Task: find the biaxial strain in the (0001) plane at which the volume per atom of Cd7Se2S5 (R3m) reached 26.559 Å³, within 0.070 Å³. Calculations were run with PBE in SIESTA 5.4.2. The runs were limited to -4.5, -3, -1.5 and 0 %. No other settings were possible.

First run at −4.5 %: 26.026 Å³.

So far the result was too low. It is known that stretching a crystal usually gives it more volume. On that basis −3 % was chosen next. It gave 26.521 Å³. This result was close enough to the target of 26.559 Å³, within the tolerance, and the search was finished.